The mean nearest-neighbour distance of Pb4TeSe2S (Pmmm) is to be brought to 3.0415 Å, within 0.0040 Å, by choosing the share of Pb replaced by Sn. Calculations use PET-OMat-S in UPET 0.3.1. Only the settings 0, 25, 50, 75 and 100 % are available for calculation.

A first calculation at 100 % gives 2.9948 Å. At the starting setting, which lies at one end of the range, the value came out too low. All remaining candidates lie on one side of this setting. Of these, 50 % was run next. Its result is 3.0411 Å. The target is met within the tolerance. The search ends with this run.